This record asks which of 11 crystals of space group P-62m has a density of 5.303 g/cm³, to within 0.300 g/cm³. The density is calculated for one candidate at a time with PBE in VASP. For reference, the mean atomic mass of every candidate is given below.

```
candidate  mean atomic mass (u)
TiW2N3                    76.26
TaO5                      43.49
AlP5                      30.31
Si3B4                     18.21
Zn3BiO                    84.22
Ti3NO2                    31.60
ZrAl3B3N                  27.33
Dy3GaS2                  103.56
SnF5                      35.62
AlRu5                     88.72
ZrO                       53.61
```

Among crystals of space group P-62m, a higher mean atomic mass has mostly gone with a higher density in earlier results. The search used this as a guide.

AlP5 is calculated first and gives 1.618 g/cm³.

To bring the value up, a candidate with a higher mean atomic mass is needed. ZrO, whose mean atomic mass is 53.61 u, gives 6.832 g/cm³.

Draw a straight line through the last two results. It reaches the target near a mean atomic mass of 46.78 u. The closest remaining candidate is TaO5 (43.49 u), and it gives 5.664 g/cm³.

On a linear estimate the target corresponds to a mean atomic mass of about 40.36 u. Among those left, SnF5 lies closest with 35.62 u. Its result is 5.421 g/cm³.

The result lies within the tolerance, which makes this the crystal being looked for.